Picking one of the crystals that contain phosphorus by its minimum direct gap

Question: which of 13 crystals that contain phosphorus reaches a minimum direct gap of 1.743 eV, within 0.090 eV? Candidates are taken one by one and calculated with PBEsol+D3(BJ) in GPAW.

Earlier calculations give the following values of volume per atom for the candidates.

| candidate | volume per atom (Å³) |
|---|---|
| LiZnP (half-Heusler) | 14.65 |
| Mg2PCl (R3m) | 23.61 |
| AlGa2InP4 (P-4m2) | 21.16 |
| GaAlP2 (R3m) | 20.10 |
| Al2GaAsP2 (I-4m2) | 20.82 |
| Al3AsP2 (P3m1) | 20.80 |
| AlTlAsP (R3m) | 24.10 |
| Al3AsP2 (I-4m2) | 20.79 |
| In2AsP (P-4m2) | 25.90 |
| InP (zinc blende) | 24.63 |
| Al2AsP (Pmn2_1) | 21.16 |
| B6P (R-3m) | 8.52 |
| B4PN3 (P-6m2) | 10.18 |

Earlier results for crystals that contain phosphorus show that those with a larger volume per atom mostly have a smaller minimum direct gap. This guides the choice of the next candidate.

Candidate 1 is InP. The calculation gives 0.729 eV.

That is below the target, so the next candidate has a smaller volume per atom: GaAlP2, at 20.10 Å³. It gives 1.904 eV.

A straight line through the last two results puts the target at a volume per atom of about 20.72 Å³. Of the crystals left, Al3AsP2 (I-4m2) comes nearest, at 20.79 Å³, and gives 1.710 eV.

This crystal is the one that was looked for, so the search stops here.